The aim is to find, among 11 crystals of space group P4/mmm, one with a net spin moment per atom of 1.67 μB, within a tolerance of 0.06 μB. The calculations use PBE in VASP and are done one candidate at a time.

We already have the mean nearest-neighbour distance of every candidate from earlier calculations. These values are:

| candidate | mean nearest-neighbour distance (Å) |
|---|---|
| NbVN2 | 2.142 |
| Fe4CoNi2Cu | 2.517 |
| AlNi6Ru | 2.532 |
| MnFeCo2Ni2Pt2 | 2.522 |
| SrFe2SnO6 | 2.080 |
| Zn2GaCoN | 2.155 |
| KCoF3 | 2.215 |
| Fe3Pd2Pt | 2.687 |
| Al4Co2NiRh | 2.500 |
| La2TiMnO6 | 2.106 |
| Y2NiSiO6 | 1.945 |

In earlier results for crystals of space group P4/mmm, the net spin moment per atom was mostly larger when the mean nearest-neighbour distance was larger. The next candidate is chosen with this in mind.

Starting with Y2NiSiO6, we obtain 0.06 μB. Too low. Moving to a larger mean nearest-neighbour distance, the search takes AlNi6Ru, at 2.532 Å, which returns 0.46 μB. Since the value falls short of the target, Fe3Pd2Pt was taken next because of its larger mean nearest-neighbour distance of 2.687 Å. The result is 1.64 μB. This is the crystal we were looking for, and the search ends here.